The target is a mean nearest-neighbour distance of 2.277 Å for Hf5CN4 (R-3m). A deviation of up to 0.003 Å is acceptable. We change the biaxial strain in the (0001) plane and calculate with PBE in VASP 6.6.1. Keep in mind that only a few settings are available. They are -1.5, 0, +1.5 and +3 %.

At 0 %, the first calculation yields 2.268 Å. The current value is too low. Here the physics helps, since stretching a crystal usually moves its atoms apart. The next setting is therefore +3 %. It gives 2.296 Å.

From the last two runs, a linear estimate gives about +1.0 %. The nearest available setting is +1.5 %. It yields 2.282 Å. No setting hits the target this time. The neighbours 0 % and +1.5 % give results on either side of 2.277 Å. Neither is within the tolerance. The nearer one is +1.5 %, at 2.282 Å. If we join the two results with a straight line, it reaches the target at about +1.0 %.